**Setting the mean nearest-neighbour distance of GaSb (zinc blende) through the choice of share of Sb replaced by P**

Calculations with PET-MAD-S 1.6 in UPET determine at which share of Sb replaced by P the mean nearest-neighbour distance of GaSb (zinc blende) reaches 2.410 Å within 0.010 Å. Runs exist for 0, 25, 50, 75 and 100 % and for no other setting.

The calculation at 25 % comes first and gives 2.513 Å. The value is too high. Since a single run gives no direction, a second run follows at 50 %, giving 2.469 Å. From a straight line through the last two results, the target lies at about 84 %. We run at 75 %, the nearest setting available, and obtain 2.417 Å. This is within tolerance of the target, and the search ends.